Screening crystals that contain lanthanum for a target value of the volume per atom

Using PBE+U in the unnamed plane-wave code, the volume per atom is calculated for one candidate after another, in order to find which of 8 crystals that contain lanthanum reaches 12.73 Å³ within 0.20 Å³. The mean atomic mass is known for every candidate and is given in the following table.

```
candidate,structure,mean atomic mass (u)
La2ZrPbO6,R-3,67
NaLaZrTiO6,P2/m,40
La2TiPbO6,R-3,63
LiLaZrTiO6,P2/m,38
CaLaMg4,F-43m,46
La2SnPbO6,R-3,70
La2HfPbO6,R-3,76
KLaZrTiO6,P2/m,41
```

Since earlier results for crystals that contain lanthanum show that a higher mean atomic mass mostly accompanies a larger volume per atom, this relation serves as a guide in choosing among the candidates.

1. For La2SnPbO6, the first candidate, the calculation gives 16.57 Å³.
2. As the value exceeds the target, the next candidate should have a lower mean atomic mass. This is La2TiPbO6, at 63 u, which gives 15.46 Å³.
3. The last two results suggest, by a linear estimate, a mean atomic mass of about 46 u. CaLaMg4 is closest among those left, at 46 u. It yields 28.29 Å³.
4. The result for CaLaMg4 moved away from the target, contrary to the rule of thumb. The mean atomic mass is therefore not all that determines the result. The search continues. Since the value is too high, a candidate with a lower mean atomic mass is chosen, namely LiLaZrTiO6 (38 u). The calculation gives 12.71 Å³.

This crystal is therefore the one sought, and the search ends.